For SrCuO2 (Cmcm), the mean nearest-neighbour distance should come to 2.0655 Å, within 0.0010 Å. Calculations with MACE-MPA-0 in MACE determine the share of Sr replaced by Ba needed. Calculations are available only at the following settings: 0, 25, 50, 75 and 100 %.

Starting at 50 %, the run gives 2.0714 Å. Since the result is too high and one run cannot tell the direction, a second run follows at 0 %. It gives 2.0613 Å. The last two runs, joined by a straight line, point to about 21 %. The run at 25 %, the nearest setting, gives 2.0657 Å. With this value inside the tolerance, no further runs are needed.